## Worked exercise: setting the maximum zone-centre phonon frequency without LO shift of AlRu (CsCl type) through the pressure

Using LDA in SIESTA 5.4.2, we searched for the pressure at which the maximum zone-centre phonon frequency without LO shift of AlRu (CsCl type) equalled 330.03 cm⁻¹ within 0.80 cm⁻¹. Runs could be carried out only at 0, 2, 4 and 6 GPa, so the search was restricted to these settings.

The first run, at 0 GPa, gave 324.85 cm⁻¹.
With the first run at the end of the available range and its result too low, every remaining candidate lay on one side. We took 2 GPa next and obtained 330.41 cm⁻¹.
This was within the tolerance of the target, and the search ended after two runs.
Interpolated between the runs, the value of 330.03 cm⁻¹ itself corresponded to about 1.86 GPa.